The question was which of 12 crystals that contain phosphorus came to a density of 4.83 g/cm³, within 0.09 g/cm³. Candidates were calculated one after the other with r2SCAN+D3(BJ)-ATM in the unnamed plane-wave code.

The table gives the known mean atomic mass of every candidate.

| candidate | structure | mean atomic mass (u) |
|---|---|---|
| In7AsP6 | Cm | 76 |
| Ga2SbP | R3m | 73 |
| MgCdSi2P4 | I-4 | 40 |
| B2AsP | P-4m2 | 32 |
| Ga8Sb7P | F-43m | 90 |
| LaRu4P12 | Im-3 | 54 |
| Ga7AsP6 | Cm | 53 |
| AlIn5As2P4 | Cm | 73 |
| AlIn3P4 | P-43m | 62 |
| Al2Ga4As3P3 | P1 | 54 |
| In4SbAsP2 | Pmm2 | 90 |
| Al7AsP6 | Cm | 32 |

For crystals that contain phosphorus, earlier results showed mean atomic mass and density rising together: where the mean atomic mass was higher, the density was mostly higher as well. The candidates were chosen accordingly.

1. The search began with Al7AsP6. Result: 2.58 g/cm³.
2. The last result was below the target. Next was In7AsP6, chosen for its higher mean atomic mass of 76 u, and it gave 4.89 g/cm³.

That matched the target of 4.83 g/cm³ within the tolerance, and the search among crystals stopped here.